To find the thickness of a film with (11-20) faces at which BN (wurtzite) has a minimum direct gap of 3.83 eV (within 0.02 eV), I ran PBEsol calculations in VASP 6.6.1. We can run the calculations at 5.1, 7.6, 10.2 and 12.7 Å and at no other setting.

At 12.7 Å, the first calculation gives 4.23 eV. The opening run was at the limit of the settings and gave too high a value. All other settings are therefore on the same side, and 7.6 Å came next. It returned 4.15 eV. The direction was right, but the step was too small. Going further to 5.1 Å gives 3.84 eV. That is within the tolerance, so the search stops here.